Question: which of 13 crystals of space group P4/mmm has a density of 2.592 g/cm³, within 0.300 g/cm³? The density is calculated for one candidate at a time with PBEsol in Quantum ESPRESSO.

The mean atomic mass is already known for each candidate:

| candidate | mean atomic mass (u) |
|---|---|
| FeSi2 | 37 |
| NbCo2Rh | 78 |
| Na2BrCl | 40 |
| Ti2CuMo | 64 |
| KHf2InO6 | 61 |
| Zn2NiCu | 63 |
| TiTa2Ru3 | 119 |
| HfNbCN | 74 |
| Na2IF | 48 |
| AlNi6Pt | 72 |
| Li2ClF | 17 |
| Zr2Ta2PC2N | 77 |
| SrCa2AsN | 51 |

Guide for the search: in crystals of space group P4/mmm, earlier results pair a higher mean atomic mass mostly with a higher density.

First run on SrCa2AsN: 3.799 g/cm³.

Since the value is above the target, Na2BrCl follows, with its lower mean atomic mass of 40 u. It gives 2.768 g/cm³.

The target was 2.592 g/cm³, and this crystal meets it. Search stopped after two runs.